# Target transverse speed of sound within a set of crystals of space group Pm that contain germanium

Which of 13 crystals of space group Pm that contain germanium has a transverse speed of sound of 1.43 km/s, within 0.05 km/s? To answer this, candidates are calculated one after another using SevenNet-0 in SevenNet.

For each candidate, the mean atomic mass is available in advance, as follows.

```
candidate    mean atomic mass (u)
Si3Ge2SnC2                     47
Pd3IrSi3Ge                     84
CoPtSiGe                       89
Ni8Si7Ge                       46
SiGeSn2O8                      39
HfCo2Si4Ge                     60
Ni2Pt2SiGe3                    94
Ni2Pd2SiGe3                    72
Ni2Pt2Si3Ge                    83
Ni3IrSi3Ge                     66
ZrHfGe2O8                      45
Pt3IrSi3Ge                    117
Hf2GeN4                        69
```

In earlier work on crystals of space group Pm that contain germanium, those with a higher mean atomic mass were mostly found to have a lower transverse speed of sound. Candidates are picked with this in mind. The search starts with Ni3IrSi3Ge, which gives 2.09 km/s. With the value above the target, a candidate with a higher mean atomic mass is needed, and CoPtSiGe (89 u) gives 1.97 km/s. The result lies above the target. The next choice, Pt3IrSi3Ge, has a higher mean atomic mass of 117 u and gives 1.46 km/s. This meets the target of 1.43 km/s to within tolerance, and the search among the crystals ends.